## Selecting from films that contain bismuth by ionisation energy

Which of 11 films that contain bismuth has an ionisation energy of 5.6 eV within 0.1 eV? Ionisation energy is calculated one candidate at a time with HSE06 in VASP. Before these calculations, all structures were relaxed with PBEsol.

Below are the band gaps of all candidates, as calculated earlier.

```
candidate,crystal structure,film,band gap (eV)
Mg5Si5Bi2As8(11-20),–,"10 Å, Bi at the surface",0.729
Na2YBiS4(11-20),–,"8 Å, Y at the surface",3.466
AgBiS2(11-20),R-3m,4.1 Å,3.022
BiVO4(110),I4_1/amd,7.7 Å,3.430
B3BiSbAs(11-20),P3m1,3.7 Å,1.708
Na2BiSbS4(11-20),–,"8 Å, Sb at the surface",2.404
AgBiO2(010),C2/m,7.1 Å,2.815
BiP(11-20),R3m,12.2 Å,0.480
Na3Bi(0001),P6_3/mmc,19.3 Å,0.401
Ga2BiSb(110),–,"9 Å, Bi at the surface",0.925
KMg3Tl2Bi3(100),–,"7 Å, Tl at the surface",0.613
```

The search is guided by earlier results for films that contain bismuth: where the band gap is larger, the ionisation energy is mostly higher as well.

1. Na3Bi(0001) first. Its ionisation energy comes out as 3.1 eV.
2. Below the target, so a larger band gap is tried next. AgBiO2(010), at 2.815 eV, gives 5.6 eV.

Close enough to 5.6 eV, so this is the crystal sought.